Selection by formation energy among crystals that contain aluminium

Which of 11 crystals that contain aluminium has a formation energy of -1.3751 eV/atom, within 0.0700 eV/atom? The formation energy is calculated with PBEsol in VASP, one candidate at a time. Earlier calculations provide the volume per atom of every candidate, listed below.

```
candidate,structure,volume per atom (Å³)
ZrAlNi,P-62m,15.58
KNa2AlF6,Fm-3m,15.06
Y2ScAl2In3N8,Pm,11.78
AlMo3,P4/mmm,15.17
Al2In2Sb3P,P3m1,29.50
Al4Sb3P,Amm2,26.90
Mn3Al5Cu3Hg,P4mm,13.30
Al4CoNi2Ir,Pmmm,12.10
Mn3AlAuO8,Cm,10.31
AlGa3In4P8,P3m1,22.67
AlAs2N3,R3,13.09
```

In earlier results for crystals that contain aluminium, the formation energy is mostly higher where the volume per atom is larger. Candidates are chosen accordingly. For Mn3AlAuO8, the first candidate, the formation energy is -1.6292 eV/atom. The result is too low, so Al4CoNi2Ir follows, with a larger volume per atom of 12.10 Å³. It yields -0.7195 eV/atom. A straight line through the last two results puts the target at a volume per atom of about 10.81 Å³. Of those left, Y2ScAl2In3N8 comes nearest (11.78 Å³) and gives -0.8896 eV/atom. Volume per atom of the wanted crystal, as inferred from the results and the search rule: between 10.31 Å³ and 11.78 Å³. No untried candidate lies in this range, so the search stops here. The closest value, -1.6292 eV/atom, belongs to Mn3AlAuO8.